Task: among 14 crystals that contain boron, find one whose minimum direct gap is 1.020 eV, within 0.100 eV. Candidates are computed one after another. We use PBEsol in Quantum ESPRESSO 7.5. Earlier calculations give the mean nearest-neighbour distance of each candidate. The table lists these values.

<table>
<tr><th>candidate</th><th>structure</th><th>mean nearest-neighbour distance (Å)</th></tr>
<tr><td>B6AsN5</td><td>Cm</td><td>1.6053</td></tr>
<tr><td>AlGaB2P4</td><td>P-42m</td><td>2.1054</td></tr>
<tr><td>B2AsP</td><td>Pm</td><td>1.9865</td></tr>
<tr><td>B4C3</td><td>R-3m</td><td>1.6125</td></tr>
<tr><td>Sc2BN3</td><td>P3m1</td><td>1.8245</td></tr>
<tr><td>Al5B2N7</td><td>R3m</td><td>1.7457</td></tr>
<tr><td>AlB2P3</td><td>I-4m2</td><td>2.0545</td></tr>
<tr><td>B4SbP3</td><td>P-43m</td><td>2.0149</td></tr>
<tr><td>BP</td><td>wurtzite</td><td>1.9522</td></tr>
<tr><td>ScAl2B3N6</td><td>P31m</td><td>1.6533</td></tr>
<tr><td>Al2In3BN6</td><td>Cm</td><td>1.8466</td></tr>
<tr><td>Sc3Al2BN6</td><td>Amm2</td><td>1.8508</td></tr>
<tr><td>BaAl2B2O7</td><td>R32</td><td>1.5658</td></tr>
<tr><td>GaBP2</td><td>P3m1</td><td>2.0746</td></tr>
</table>

We limit the rule to crystals that contain boron. For these, earlier results show that a larger mean nearest-neighbour distance mostly means a smaller minimum direct gap. The next candidate is chosen accordingly.

Al5B2N7 is calculated first. Its minimum direct gap is 3.711 eV. This is too high. So a crystal with a larger mean nearest-neighbour distance comes next. That is GaBP2, with a mean nearest-neighbour distance of 2.0746 Å. It gives 0.995 eV. This crystal is the one we were looking for. The search ends.